The aim is to find the thickness of a film with (11-20) faces that brings the band gap of MgZnSeS (R3m) to 2.29 eV, within 0.02 eV. Each run is a PBEsol calculation in VASP. For reference, the available settings are 4, 6, 8 and 10 Å, and no others.

A first run is made at 4 Å. The result is 2.72 eV.

A value above the target at the outermost setting leaves settings on one side only. The next, 6 Å, yields 2.47 eV.

The value moved toward the target but did not reach it. Going further, to 10 Å, gives 2.28 eV.

This lies within the tolerance, so the search ends after three runs.